Our target is a volume per atom of 13.576 Å³ for Ru (hcp), with a tolerance of 0.020 Å³. The quantity to vary is the biaxial strain in the (10-10) plane. Calculations are done with PET-OMAD-S in UPET. Only the settings 0, +0.75, +1.5 and +2.25 % are available for the calculations.

Step 1: run at +0.75 %. The value is 13.445 Å³. Physics helps here: stretching a crystal usually gives it more volume. The current value is too low. So we move to +2.25 %. Its result is 13.720 Å³. The linear estimate is +1.46 %. Of the available settings, +1.5 % is nearest. It yields 13.583 Å³. That is close enough to 13.576 Å³. No further run is needed.